The aim is to find which of 10 point defects in crystals that contain selenium has a change in volume per atom of -3.691 %, within 0.200 %. The change in volume per atom is calculated for one candidate at a time with r2SCAN+rVV10 in VASP.

For each candidate, the distance to the site's neighbours is already known from earlier calculations and is shown in the table.

```
candidate   crystal structure                                                                defect  mean distance to neighbours (Å)
Ga2TeSe                P6_3mc  Bi-doped, +0.8% biaxial strain in the (0001) plane, cell of 32 atoms                           2.7072
TaMoTeSe3                P3m1                                            Nb-doped, cell of 24 atoms                           2.6002
W2Te2SeS                 P3m1                                            Sb-doped, cell of 24 atoms                           2.7734
TaSe2               CdI2 type                      25% P, −2.25% biaxial strain in the (0001) plane                           2.4491
TiSnSe4                 P-3m1                                                                25% Bi                           3.2510
PtSe2               CdI2 type                                                              16.7% Mg                           2.6555
W4TeSe3S4                  Pm                                                              12.5% Cr                           2.4034
TiMoTe2Se2               P3m1                                                                 25% I                           2.8280
Mo2TeSe2S                P3m1                                             I-doped, cell of 24 atoms                           2.7621
GeSe2               CdI2 type                                                                 25% P                           2.3930
```

For point defects in crystals that contain selenium, earlier results indicate that the change in volume per atom is mostly larger when the distance to the site's neighbours is larger. This rule guided the next choice.

For the first candidate, Sb-doped W2Te2SeS, the result is -0.172 %. The value is above the target, and GeSe2 with 25% P, with a smaller distance to the site's neighbours of 2.3930 Å, is tried next. It gives -4.926 %. From the last two results, a linear estimate gives roughly 2.4918 Å for the distance to the site's neighbours. The candidate left that comes nearest is TaSe2 with 25% P (2.4491 Å). It gives -3.827 %. This crystal is therefore the one that was looked for.